Target: a mean nearest-neighbour distance of 3.07 Å for SrSe (rock salt), within 0.01 Å. The pressure is varied in PET-OMat-S runs with UPET. The only available settings are 0, 2, 4 and 6 GPa.

At 0 GPa, the first run gives 3.15 Å.

The value so far is too high. Since pressure usually brings the atoms closer together, the next run uses 4 GPa, which gives 3.07 Å.

The result is within tolerance, which ends the search after two runs.